The question addressed by these MEAM calculations in LAMMPS is at which pressure the mean nearest-neighbour distance of Fe3Co3Ni2 (Pmmm) equals 2.482 Å, within a tolerance of 0.001 Å. Runs can be performed at 0, 2, 4 and 6 GPa, and at no settings in between.

We start at 0 GPa, where the calculation yields 2.504 Å.

At this point the result is too high. It is known that pressure usually brings the atoms closer together. This points the search toward 4 GPa, where the value is 2.489 Å.

According to a straight line through the previous two runs, the target lies at about 5.9 GPa. At 6 GPa, the setting closest to this, the calculation gives 2.482 Å.

This meets the target of 2.482 Å within the tolerance, so the search stops after three runs.

The following table gathers every run from the preceding description, in chronological order.

```
pressure (GPa)  mean nearest-neighbour distance (Å)
0                                             2.504
4                                             2.489
6                                             2.482
```